Calculations with PBEsol, performed in VASP, were used to establish at which strain along [010] under uniaxial stress the density of HfGe3O8 (Immm) came to 7.165 g/cm³ within a tolerance of 0.007 g/cm³. No settings other than -1.5, -0.75, 0, +0.75 and +1.5 % could be used for the runs.

The first run, at 0 %, gave 7.095 g/cm³. The current value was too low, and because stretching a crystal usually lowers its density, the search turned to the side this implied. At −0.75 % the result was 7.128 g/cm³. A linear estimate put the target at approximately −1.59 %. The closest setting that could be used was −1.5 %, where the result was 7.161 g/cm³. The run at −1.5 % gave 7.161 g/cm³, which met the target of 7.165 g/cm³, so the search concluded after three runs.